### Finding the pressure that gives K3ICl2 (P-6m2) its wanted electronic permittivity

The aim is to find the pressure at which K3ICl2 (P-6m2) attains an electronic permittivity of 3.01, to within 0.02. Calculations with LDA in VASP 6.6.1 provide the answer. Runs are available at 0, 2, 4, 6 and 8 GPa and at no other settings.

At 8 GPa, the first calculation yields 3.18.

With the first run at the edge of the range and its value too high, every remaining candidate lies on one side. The search turns to 4 GPa and obtains 3.00.

With this result inside the tolerance, the search concludes.